The question is which biaxial strain in the (001) plane gives Cr6CdGe (Pm-3) a mean nearest-neighbour distance of 2.2512 Å, with a tolerance of 0.0006 Å. MACE-MPA-0 calculations in MACE 0.3.16 settle it. Runs are restricted to -1.6, -0.8, 0, +0.8 and +1.6 %, and the search is confined to these settings.

Starting at -1.6 %, the result is 2.2468 Å. It is known that stretching a crystal usually moves its atoms apart. Because the current value is too low, the next run used -0.8 % and obtained 2.2492 Å. The last two runs, joined by a straight line, point to about -0.13 %. At 0 %, the nearest available setting, the result is 2.2512 Å. Since the result is within the tolerance, the search ends.